### Tuning the lattice parameter a of TaB2 (P6/mmm) by share of Ta replaced by W

I want to know at what share of Ta replaced by W the lattice parameter a of TaB2 (P6/mmm) comes to 3.0290 Å, within 0.0080 Å, and I determine this from PBEsol calculations run in VASP. Runs are available only at 0, 33.3, 66.7 and 100 %.

My first setting was 33.3 %, which gives 3.0608 Å.
Too high. A single run gives no direction, so I added a run at 66.7 % and got 3.0538 Å.
Since the change went the right way but fell short, the next setting is 100 %, further along. Result: 3.0119 Å.
The search ends without a match. Between the neighbouring settings 66.7 % and 100 % the result crosses 3.0290 Å, but neither run is within tolerance. I record 100 % as the closest, with 3.0119 Å, and estimate by straight-line interpolation that 3.0290 Å would be reached at about 86 %.